Among 12 crystals that contain zinc, the aim is one with an elastic constant C12 of 31.16 GPa, give or take 4.00 GPa. The elastic constant C12 is calculated with PBEsol in VASP for one candidate after another.

As a starting point, here is the volume per atom of each candidate from earlier calculations.

```
candidate,structure,volume per atom (Å³)
MgZnAsI,P3m1,29.37
ZnBeS2,P3m1,16.69
ZrZn,CsCl type,17.88
MgZn2BeTe4,P3m1,27.74
ZnInPS,R3m,22.56
ZnGeN2,I-42d,11.31
CaZnO2,P-6m2,13.79
ZnTe,P6_422,25.15
Mg2Zn2CdTe5,I-4m2,31.31
Zn2BeS3,P3m1,17.55
ZnS,P6_3mc,19.24
ZnSnO3,R32,11.44
```

Guided by earlier results for crystals that contain zinc, the search relies on the finding that those with a larger volume per atom mostly show a lower elastic constant C12.

Starting with ZnInPS, the calculation gives 46.36 GPa.

Too high, then. Next is MgZn2BeTe4, whose volume per atom of 27.74 Å³ is larger, and it yields 33.52 GPa.

That matches the target of 31.16 GPa, so this crystal is the one sought.